### Finding the biaxial strain in the (0001) plane at which NaTi2BiO6 (R3) reaches a target volume per atom

We want the biaxial strain in the (0001) plane at which NaTi2BiO6 (R3) has a volume per atom of 11.661 Å³. A tolerance of 0.040 Å³ is allowed. The runs use PET-OMAD-S in UPET. The available settings are -2.4, -1.2, 0, +1.2 and +2.4 %. No other values can be run.

The first run is at -2.4 %. It gives 11.268 Å³.

The current result is too low. We know that stretching a crystal usually gives it more volume. So we move to -1.2 %. The result there is 11.449 Å³.

A straight line through the last two runs reaches the target at about +0.2 %. The nearest available setting is 0 %. It gives 11.635 Å³.

The result lies within the tolerance, so the search is over.

All runs so far are collected in the table below, in order.

\begin{tabular}{lr}
\hline
strain (\%) & volume per atom (Å³) \\
\hline
-2.4 & 11.268 \\
-1.2 & 11.449 \\
0 & 11.635 \\
\hline
\end{tabular}